Our question: at what biaxial strain in the (001) plane does the minimum optical phonon frequency of Cu3Au (Cu3Au type) reach 124.20 cm⁻¹, within 1.00 cm⁻¹? We answer it with PBEsol calculations in the unnamed code. Our choice is limited to 0, +1.2, +2.4 and +3.6 %. Any other setting is outside what we can compute.

Our starting point is +2.4 %. There the value is 111.32 cm⁻¹.
That is too low. One run does not tell us which way to go. So we make a second run, at +1.2 %. It gives 119.18 cm⁻¹.
Fit a straight line to the last two points. The target falls at roughly +0.4 %. So we run at 0 %, the nearest setting. We get 124.61 cm⁻¹.
That meets the tolerance. No further runs are needed.